Using HSE06@PBE in GPAW, the minimum direct gap of 12 crystals that contain sodium is calculated one candidate at a time until one lies within 0.200 eV of 1.811 eV. The structures used here had been relaxed with PBEsol in a previous step.

The table below gives the known mean atomic mass of every candidate.

```
candidate   structure  mean atomic mass (u)
NaLiBi2Se4       P4mm                 95.47
NaSrIn3P4       P-43m                 64.33
Na2MgCl4         Pbam                 30.30
Cs2NaAlCl6      Fm-3m                 52.85
NaSnN          P6_3mc                 51.90
NaZnHCl2         Pmmm                 32.06
NaSbS2           R-3m                 52.22
NaBiSe2          R-3m                 97.48
Cs2NaBiF6      P4/mmm                 61.18
RbNaH2O2           Pm                 23.75
NaYSO            P3m1                 39.99
Na2PtF6         P-3m1                 39.45
```

Since earlier results for crystals that contain sodium mostly pair a higher mean atomic mass with a smaller minimum direct gap, the candidates are chosen accordingly.

Starting with Cs2NaBiF6, the result is 4.442 eV. Being above the target, this calls for a higher mean atomic mass. NaBiSe2, at 97.48 u, gives 1.829 eV. This result lies within the tolerance, so this crystal is the one looked for.